A target band gap among crystals that contain lithium

This search looks for a band gap of 0.9 eV, within 0.1 eV, among 9 crystals that contain lithium. Each candidate is calculated in turn with PBE in VASP 6.6.1. The mean atomic mass is already known for every candidate, as listed below.

<table>
<tr><th>candidate</th><th>structure</th><th>mean atomic mass (u)</th></tr>
<tr><td>Li2SO4</td><td>P2_1/c</td><td>16</td></tr>
<tr><td>Li3AuI4</td><td>I4/mmm</td><td>91</td></tr>
<tr><td>Sr2Li2AsP</td><td>Pmm2</td><td>49</td></tr>
<tr><td>LiTi2SbO6</td><td>R3</td><td>32</td></tr>
<tr><td>Li2CdSn</td><td>Heusler</td><td>61</td></tr>
<tr><td>LiAuCl2</td><td>R-3m</td><td>69</td></tr>
<tr><td>LiTaO3</td><td>R3</td><td>47</td></tr>
<tr><td>LiAgS</td><td>half-Heusler</td><td>49</td></tr>
<tr><td>NaLiHfWO6</td><td>R3</td><td>49</td></tr>
</table>

Among crystals that contain lithium, those with a higher mean atomic mass mostly have a smaller band gap, according to earlier results. The search uses this trend. Our first candidate, NaLiHfWO6, yields 2.8 eV. Since the value is above the target, we try LiAuCl2, with a higher mean atomic mass of 69 u. This gives 0.9 eV. It matches 0.9 eV within the tolerance. The search ends after two runs.